Goal: among 14 crystals that contain titanium, find one whose elastic constant C44 is 91.6 GPa within 5.0 GPa. Calculations use PET-OMat-S in UPET, one crystal at a time.

For each candidate, the formation energy is known from earlier calculations:

| candidate | formation energy (eV/atom) |
|---|---|
| TiGa2Ag (Heusler) | -0.08 |
| TiCr2Mo (Heusler) | -0.01 |
| TiCo6Si3Sn3 (P3m1) | -0.23 |
| TiTaC (P3m1) | -0.64 |
| Zr6TiN7 (R-3m) | -1.79 |
| ScTi3N4 (Pm-3m) | -1.81 |
| Ti4Sn2CN (P-3m1) | -0.94 |
| Zr2Ti2VN5 (R3m) | -1.59 |
| TiNbN2 (P-6m2) | -1.34 |
| MgTiIn2N4 (P-6m2) | -0.43 |
| HfTi2C2N (I4mm) | -1.19 |
| HfTiAg (I4mm) | -0.08 |
| TiAl2W3C2 (P3m1) | -0.26 |
| TiCuW (P4/nmm) | -0.13 |

For crystals that contain titanium, those with a higher formation energy mostly have a lower elastic constant C44. We use this to choose the next candidate.

We start with HfTiAg, which gives 63.2 GPa. This is too low, so we pick a crystal with a lower formation energy: MgTiIn2N4, at -0.43 eV/atom. It gives 75.5 GPa. From the last two results, a straight line gives about -0.89 eV/atom for the formation energy. We take Ti4Sn2CN (-0.94 eV/atom) and get 90.3 GPa. Ti4Sn2CN reaches 90.3 GPa and meets the target. In all, three runs were needed.